This section describes a search for the pressure that brings the lattice parameter b of Ge3SnTe4 (Pmmm) to 6.02 Å, within a tolerance of 0.01 Å. All runs used MACE-MPA-0 in MACE. Runs could be performed only at 0, 0.5, 1 and 2 GPa.

At 0 GPa, the first calculation yields 6.11 Å. At this point the value is too high. It is known that pressure usually shortens the lattice parameters. Following this, we chose 0.5 GPa, which gives 6.09 Å.

A straight line through the last two runs reaches the target at about 2.25 GPa. The nearest available setting is 2 GPa, which gives 6.03 Å. That result lies within the tolerance, so the search stops after three runs.